## Searching crystals that contain sulfur for a target degree of spin polarisation near the Fermi level

The task is to find which of 9 crystals that contain sulfur has a degree of spin polarisation near the Fermi level of 26.29 %, within 1.00 %. We calculate the degree of spin polarisation near the Fermi level for one candidate at a time with vdW-DF-C09 in SIESTA 5.4.2. Before running these calculations, we relaxed all structures with PBE+D3(BJ). For every candidate, the mean atomic mass is known beforehand and listed here.

```
candidate	structure	mean atomic mass (u)
VReTeS3	P3m1	76.82
VFeTe2S2	Cm	71.02
V2Se3S	P3m1	61.81
V2SeS3	P3m1	46.17
ReMoSeS3	P3m1	76.22
ZrVSe2S2	Pm	60.70
TaReSeS3	P3m1	90.39
TaReSe2S2	P3m1	98.20
ReWSeS3	P3m1	90.87
```

Earlier results for crystals that contain sulfur show that those with a higher mean atomic mass mostly have a lower degree of spin polarisation near the Fermi level. We use this to guide the choice.

Our first candidate, TaReSe2S2, gives a degree of spin polarisation near the Fermi level of 4.43 %. We are below the target. The next crystal, VReTeS3, has a lower mean atomic mass (76.82 u) and gives 27.25 %. Its value is close enough to 26.29 %, which makes it the crystal we wanted. The search took two runs.